Picking a crystal from crystals of space group P4/mmm to match a set Young's modulus

The task is to pick from 12 crystals of space group P4/mmm one whose Young's modulus is 157 GPa, to within 4 GPa. I run MACE-MPA-0 calculations in MACE for one candidate after another. For each candidate I already know the mean nearest-neighbour distance from earlier calculations:

| candidate | mean nearest-neighbour distance (Å) |
|---|---|
| Ta2NbRu3 | 2.72 |
| La2PN | 2.85 |
| Mg2TaPt3 | 2.78 |
| NiWSi2 | 2.55 |
| ScCrGa2 | 2.74 |
| KLaZr2O6 | 2.25 |
| CaLa2CdAg4 | 3.21 |
| Sr2TaInO6 | 2.17 |
| La2Al8Ni | 2.81 |
| CeTiSO2 | 2.21 |
| TiNbSiC | 2.34 |
| Ba2TaAsO6 | 2.19 |

Among crystals of space group P4/mmm, a larger mean nearest-neighbour distance has mostly gone with a lower Young's modulus in earlier results, and this guides my choice. The first candidate is CaLa2CdAg4. Its Young's modulus is 39 GPa. Too low. I move to a smaller mean nearest-neighbour distance and choose TiNbSiC (2.34 Å), which gives 196 GPa. Linear estimate: a mean nearest-neighbour distance of about 2.56 Å. Among the remaining crystals NiWSi2 is closest, with 2.55 Å, and I find 168 GPa. A straight line through the last two results puts the target at a mean nearest-neighbour distance of about 2.63 Å. Of the crystals left, Ta2NbRu3 comes nearest (2.72 Å), and it gives 156 GPa. That matches the target of 157 GPa within the tolerance, so I stop here.